Our question is which of 12 crystals that contain aluminium has a minimum optical phonon frequency equal to 51.7 cm⁻¹, within a tolerance of 2.0 cm⁻¹. We answer it by calculating one candidate at a time, with PET-OMat-S in UPET. The table below lists the bulk modulus of each candidate, as known from earlier calculations.

```
candidate            bulk modulus (GPa)
Al2CoRu (P2_1)                    171.5
Al6CoPtRh4 (P4/mmm)               184.4
Al2In4Sb3P3 (P3m1)                 49.5
Al3In3P2N4 (Cm)                   107.8
TiAl2Cu (R3m)                     101.2
Al2Pt (I4/mmm)                    144.5
Al2Ni4BiSb (Pm)                   114.8
Nb3Al5 (P4/mmm)                   136.3
Zr5Al2C3 (R-3m)                   129.9
AlGa5SbAs5 (Pm)                    56.5
Y2AlGaCo8 (Cmmm)                  120.2
Al3RhIr2 (P4/mmm)                 214.5
```

Among crystals that contain aluminium, a higher bulk modulus has mostly gone together with a higher minimum optical phonon frequency in earlier results. This helps us decide which candidate to try next.

The first candidate is Al2Ni4BiSb, with a calculated minimum optical phonon frequency of 96.2 cm⁻¹. We are above the target, so we look for a lower bulk modulus. The choice falls on Al2In4Sb3P3, with 49.5 GPa, which gives 27.3 cm⁻¹. A straight line through the last two results places the target at a bulk modulus of about 72.6 GPa. Of the remaining candidates, AlGa5SbAs5 comes nearest, with 56.5 GPa, and it gives 49.7 cm⁻¹. This crystal meets the target within the tolerance, which concludes the search.